Which of 14 crystals that contain strontium has a volume per atom of 27.8 Å³, within 1.0 Å³? To find out, the volume per atom is calculated with PBE in VASP for one candidate at a time. As a guide, the following table lists the known mean atomic mass of each candidate.

\begin{tabular}{lr}
\hline
candidate & mean atomic mass (u) \\
\hline
Sr2Cl (I4/mmm) & 70 \\
Sr2Y (P6/mmm) & 88 \\
Sr2W (Pnnm) & 120 \\
Sr3Ga (I4/mmm) & 83 \\
Ba2Sr (I4\_1/amd) & 121 \\
SrAg2B2 (I4/mmm) & 65 \\
Sr2AlO (P4/mmm) & 55 \\
SrTiC2 (P6/mmm) & 40 \\
SrPd2Ge2 (I4/mmm) & 89 \\
Sr6Ir (Fm-3m) & 103 \\
SrErAs3 (cubic perovskite) & 96 \\
SrCd (CsCl type) & 100 \\
SrHf (zinc blende) & 133 \\
SrSn3Te4 (I4/mmm) & 119 \\
\hline
\end{tabular}

We know from earlier results that, within crystals that contain strontium, a higher mean atomic mass usually comes with a larger volume per atom, and we let this guide the choice.

For SrHf, the first candidate, the calculation yields 43.9 Å³.

We are above the target, so a crystal with a lower mean atomic mass comes next. For SrErAs3, with 96 u, the value is 30.9 Å³.

Drawing a straight line through the last two results, we expect the target near a mean atomic mass of 87 u. The closest remaining candidate is Sr2Y (88 u), which yields 43.4 Å³.

For Sr2Y the value has moved the wrong way, although the mean atomic mass suggested otherwise. This is a reminder that the mean atomic mass is only a rough guide, and the search continues. Since the value is too high, we choose Sr2AlO, which has a lower mean atomic mass of 55 u. The calculation yields 28.1 Å³.

The result agrees with the target within the tolerance, so the search ends with this crystal.